Searching crystals that contain tellurium for a given density

One candidate at a time, SCAN calculations in VASP 6.6.1 give the density of 9 crystals that contain tellurium until one reaches 6.7 g/cm³, within 0.1 g/cm³.

For all candidates, the mean atomic mass is available beforehand:

| candidate | structure | mean atomic mass (u) |
|---|---|---|
| PbTe | rock salt | 167.4 |
| SnTe | rock salt | 123.2 |
| GeTe | rock salt | 100.1 |
| Sn4PbTe5 | I4/mmm | 132.0 |
| Sn2TeS | R-3m | 99.3 |
| K3NaTe2O6 | P-3 | 41.0 |
| InTe | rock salt | 121.2 |
| ZnTe | wurtzite | 96.5 |
| MgTe | wurtzite | 76.0 |

For crystals that contain tellurium, a higher mean atomic mass has mostly come with a higher density in earlier results, and the choice uses this.

A first run on GeTe returns a density of 6.3 g/cm³.

Too low. A crystal with a higher mean atomic mass comes next: InTe, at 121.2 u. It gives 6.7 g/cm³.

That matches 6.7 g/cm³ within the tolerance, so this is the crystal.